Search across 9 films that contain tellurium. Target work function: 4.95 eV ± 0.05 eV. Each candidate is run with r2SCAN in GPAW.

Mean nearest-neighbour distance of the candidates, from earlier calculations:

| candidate | crystal structure | film | mean nearest-neighbour distance (Å) |
|---|---|---|---|
| Ga2Te5(100) | I4/m | 3.9 Å | 2.6714 |
| TeS2(001) | – | 10 Å, S at the surface | 2.5381 |
| TaTe4(100) | P4/mcc | 13.3 Å | 2.8810 |
| SnPb2Te2Se(11-20) | P-3m1 | 6.6 Å | 3.0349 |
| TeSe(010) | – | 9 Å, Se at the surface | 2.5958 |
| TeSe2(001) | – | 10 Å, Se at the surface | 2.7517 |
| RhTe2(001) | Pa-3 | 12.9 Å | 2.6332 |
| TeS(010) | – | 9 Å, S at the surface | 2.5064 |
| Cd2TeSe(100) | P4/nmm | 6.3 Å | 2.7250 |

For films that contain tellurium, a larger mean nearest-neighbour distance has mostly gone with a smaller work function in earlier results. That trend steers the selection.

Starting point TeS(010), result 5.79 eV. The result is above target, so Cd2TeSe(100), with a larger mean nearest-neighbour distance of 2.7250 Å, is next. It gives 4.92 eV. Target met. This crystal ends the search after two runs.